I want the strain along [001] under uniaxial stress at which Al2NiRu (P4/mmm) has a density of 7.22 g/cm³, to within 0.01 g/cm³. The runs are LDA calculations in GPAW. I can only run the calculations at 0, +1.2, +2.4 and +3.6 %.

Run 1, at 0 %, gives 7.26 g/cm³.

Stretching a crystal usually lowers its density. With the current value too high, that points me to +1.2 %, and the run there gives 7.22 g/cm³. This is close enough to 7.22 g/cm³, and the search ends.